We search 11 crystals of space group I-4m2 for a density of states near the Fermi level of 0.5 states/eV per atom within 0.1 states/eV per atom, computing one candidate at a time with WC in SIESTA 5.4.2. Before these calculations, another method, PBEsol, relaxed the structures.

The mean atomic mass is known for all candidates and appears in the following table.

| candidate | mean atomic mass (u) |
|---|---|
| RbZrFeAs2 | 76 |
| FeCo2Ni | 58 |
| LaMnRuSi2 | 70 |
| FeCoPt2 | 126 |
| LaTaZn2N4 | 63 |
| TiWO4 | 49 |
| CoNiPt2 | 127 |
| CaCoNiAs2 | 62 |
| CoCuPt2 | 128 |
| BaSrSi4 | 56 |
| LaTaCd2N4 | 75 |

We pick candidates with a simple rule that holds for crystals of space group I-4m2: a higher mean atomic mass usually comes with a higher density of states near the Fermi level. The search begins with TiWO4. The calculation yields a density of states near the Fermi level of 0.3 states/eV per atom. Too low, so you choose LaTaZn2N4, whose mean atomic mass is higher at 63 u. The calculation gives 0.0 states/eV per atom. LaTaZn2N4 goes against the rule of thumb and takes the value further from the target. Clearly the mean atomic mass alone does not decide, and you carry on. To raise the value, you take FeCoPt2, with a higher mean atomic mass (126 u), and obtain 0.9 states/eV per atom. Since the value exceeds the target, RbZrFeAs2 comes next, with a lower mean atomic mass of 76 u. It gives 0.5 states/eV per atom. The value is close enough to 0.5 states/eV per atom, so this crystal is the answer.